**Target band gap among crystals that contain lutetium**

Candidates are taken from 14 crystals that contain lutetium and calculated one by one with GPAW at the HSE06@PBE level, until one has a band gap within 0.20 eV of 6.04 eV. Input structures: relaxed with PBE. The candidates and their known mean atomic mass:

```json
[
  {"candidate": "LuYGa2O6 (I-42m)", "mean atomic mass (u)": 49.93},
  {"candidate": "LuBi2ClO4 (P4/mmm)", "mean atomic mass (u)": 86.55},
  {"candidate": "LaLuAl2O6 (P-3m1)", "mean atomic mass (u)": 46.38},
  {"candidate": "LaLuTl2S4 (C2/m)", "mean atomic mass (u)": 106.36},
  {"candidate": "RbLuTeSe (Pmm2)", "mean atomic mass (u)": 116.75},
  {"candidate": "LuTaO4 (I-4m2)", "mean atomic mass (u)": 69.99},
  {"candidate": "LuYTa2O8 (C2)", "mean atomic mass (u)": 62.81},
  {"candidate": "LuYO3 (R32)", "mean atomic mass (u)": 62.37},
  {"candidate": "Lu2AlGaO6 (C2/m)", "mean atomic mass (u)": 54.26},
  {"candidate": "LuF3 (P-3m1)", "mean atomic mass (u)": 57.99},
  {"candidate": "LuTaO4 (P-4m2)", "mean atomic mass (u)": 69.99},
  {"candidate": "Lu6TaNbO14 (C2/m)", "mean atomic mass (u)": 70.35},
  {"candidate": "Lu2Si3N4O3 (P-42_1m)", "mean atomic mass (u)": 44.85},
  {"candidate": "LuAlCdC2 (P-4m2)", "mean atomic mass (u)": 67.68}
]
```

For crystals that contain lutetium, earlier results indicate that the band gap is mostly smaller where the mean atomic mass is higher. Candidates are selected accordingly. For LaLuTl2S4, the first candidate, the calculation gives 2.42 eV. Below target. A candidate with a lower mean atomic mass is taken: LuTaO4 (I-4m2), mean atomic mass = 69.99 u, giving 4.50 eV. Too low. Next candidate with a lower mean atomic mass: LuF3 (57.99 u), result 9.91 eV. Linear estimate from the last two results: mean atomic mass ≈ 66.57 u. Nearest remaining candidate: LuAlCdC2 (67.68 u), result 1.24 eV. A straight line through the last two results puts the target at a mean atomic mass of about 62.32 u. Of the candidates left, LuYO3 comes nearest, at 62.37 u, and it gives 6.12 eV. This crystal fits the search, which ends after five runs.